# Finding the biaxial strain in the (0001) plane that gives Y3Sc2AlN6 (P3m1) the wanted volume per atom

At what biaxial strain in the (0001) plane does Y3Sc2AlN6 (P3m1) reach a volume per atom of 12.15 Å³, within 0.04 Å³? To find out, I run calculations with PBE in VASP. Runs are possible only at the following settings: -3, -2, -1 and 0 %.

First run: at 0 %, the value is 12.61 Å³.

So far the result is too high. It is known that stretching a crystal usually gives it more volume. That points to −2 % as the next setting, and it gives 12.23 Å³.

The last step went the right way but not far enough, so the next run is at −3 %. It gives 12.03 Å³.

The available settings do not allow a result within the tolerance of the target. The two neighbours −3 % and −2 % bracket the target of 12.15 Å³, but both miss it. The better of them is −2 %, with 12.23 Å³. Drawing a straight line between their results, the target is reached at about −2.4 %.